Which of 12 crystals that contain niobium has a formation energy of -2.2924 eV/atom, within 0.0900 eV/atom? To answer this, the formation energy of one candidate after another is calculated with PBEsol in VASP.

The mean nearest-neighbour distance of each candidate is already known from earlier calculations and is listed in the table below.

| candidate | structure | mean nearest-neighbour distance (Å) |
|---|---|---|
| TaNb2Ru2W | P4mm | 2.7230 |
| NbVWMoO10 | Pmm2 | 1.7723 |
| LaNbGe2O8 | I-4m2 | 1.8438 |
| TiNbWN3 | P3m1 | 2.1234 |
| Zr2TaNb2N5 | R3m | 2.2061 |
| Sr2Nb2O7 | Cmc2_1 | 2.0130 |
| TiNb2B6 | R-3m | 1.9724 |
| NbV3C4 | Pm-3m | 2.1110 |
| NbWSi2Ge2 | Cm | 2.6623 |
| Nb2VC3 | Immm | 2.1507 |
| Nb3Al7Pt2 | Fmmm | 2.7423 |
| NbAlC2 | P4/mmm | 2.1777 |

The search is guided by a trend seen in earlier results for crystals that contain niobium, where a larger mean nearest-neighbour distance mostly comes with a higher formation energy. The first calculation, for TiNbWN3, yields a formation energy of -1.0850 eV/atom. The result lies above the target, so the next choice is NbVWMoO10, with a smaller mean nearest-neighbour distance of 1.7723 Å. This gives -2.2658 eV/atom. This crystal is therefore the one that was looked for, and the search ends here.